### Finding the biaxial strain in the (001) plane at which Hg3Bi2S2Cl8 (C2/m) has a desired band gap

Calculations with LDA in PySCF were used to locate the biaxial strain in the (001) plane at which the band gap of Hg3Bi2S2Cl8 (C2/m) came to 2.86 eV, within 0.01 eV. The geometries were taken from an earlier relaxation with r2SCAN+D3(BJ). Only the settings -3, -2, -1 and 0 % were available for the calculations.

At 0 %, the initial run resulted in 2.74 eV.

Since the opening run at an outermost setting fell short of the target, the search continued on the one remaining side, with −1 %, which yielded 2.81 eV.

A straight line through the last two runs reached the target at about −1.7 %. The nearest available setting, −2 %, gave 2.84 eV.

A linear estimate from the last two runs placed the target near −2.7 %. The run at −3 %, the closest available setting, yielded 2.86 eV.

This met the target of 2.86 eV within the tolerance, completing the search after four runs.